We now ask which of 13 crystals that contain silicon has a minimum direct gap of 1.6 eV, within 0.2 eV, calculating the minimum direct gap for one candidate at a time with r2SCAN in Quantum ESPRESSO 7.5. All crystal structures had first been relaxed with PBEsol, and the calculations were then carried out on those structures.

As a guide, the following table gives the known mean atomic mass of each candidate.

```
candidate          mean atomic mass (u)
ZnSiO3 (Pnma)                        28
SiO2 (P1)                            20
NaSi2N3 (Cmc2_1)                     20
Li8SiO6 (P6_3cm)                     12
Si3N4 (P6_3/m)                       20
SiO2 (P3_121)                        20
MgZnSi2O6 (Cm)                       24
SiO2 (P2_12_12_1)                    20
Cs2SiP2 (Ibam)                       71
SiC (P3m1)                           20
SrSi2 (Pnma)                         48
TiSiC2 (P3m1)                        25
HfSiC2 (P6_3mc)                      58
```

Within crystals that contain silicon, earlier results show that a smaller minimum direct gap is mostly found together with a higher mean atomic mass, and we let this guide the choice.

1. The search opens with Li8SiO6, whose calculated minimum direct gap is 5.2 eV.
2. Since the result is too high, SrSi2 comes next. Its mean atomic mass of 48 u is higher. The calculation gives 1.0 eV.
3. Since the value is too low, the search turns to a lower mean atomic mass, choosing ZnSiO3 (Pnma) (28 u). It gives 4.5 eV.

At this point the search can go no further. The rule we have followed, together with what the calculations have shown, puts the mean atomic mass of the wanted crystal somewhere between 28 u and 48 u, yet none of the remaining candidates lies there. Of everything computed in the three runs, the value for SrSi2 came closest, at 1.0 eV.